The task is to find the pressure at which NaBH4O4 (P2_1/c) has a lattice parameter b of 10.01 Å, give or take 0.01 Å. We use PBE+D3(BJ) in VASP and try one setting after another. Only 0, 0.5, 1 and 2 GPa are available as settings for the runs, and any answer must be chosen from among them.

At 1 GPa, the starting point of the search, the result is 10.12 Å.

With a value that is too high, we can use what physics tells us to pick the next setting. In this case pressure usually shortens the lattice parameters, which points toward 2 GPa, and that setting gives 10.01 Å. With 10.01 Å at 2 GPa, we have reached the target of 10.01 Å. The search took two runs.